### Selecting from crystals that contain rhenium by density of states near the Fermi level

Among 12 crystals that contain rhenium, which has a density of states near the Fermi level of 0.50 states/eV per atom, within 0.03 states/eV per atom? We calculate the density of states near the Fermi level for one candidate after another with PBE in SIESTA 5.4.2.

For each candidate, the mean nearest-neighbour distance from earlier calculations is:

| candidate | structure | mean nearest-neighbour distance (Å) |
|---|---|---|
| ReWO6 | P4/mmm | 1.8915 |
| LaRe2SiC | Cmcm | 2.2498 |
| ZrHfRe2W2 | Imm2 | 2.8182 |
| Sr2MgReSe6 | Fm-3m | 2.7199 |
| TaRe2 | CdI2 type | 2.7309 |
| MgReAs2 | R3m | 2.4506 |
| ReMoO6 | P4mm | 1.8481 |
| Re3Mo | I4/mmm | 2.7818 |
| SrCaRe2Bi4 | P4mm | 3.0370 |
| ZrVRe | Imma | 2.7737 |
| ZnReS4 | P2/m | 2.3487 |
| ReW | Cmmm | 2.7217 |

Among crystals that contain rhenium, a larger mean nearest-neighbour distance mostly goes with a higher density of states near the Fermi level, according to earlier results. The search uses this rule.

For ReMoO6, the first candidate, the calculation gives 0.17 states/eV per atom. The result falls short of the target. We therefore choose ZnReS4, whose mean nearest-neighbour distance is larger (2.3487 Å), and obtain 0.51 states/eV per atom. Since this agrees with the target 0.50 states/eV per atom, the crystal sought has been found.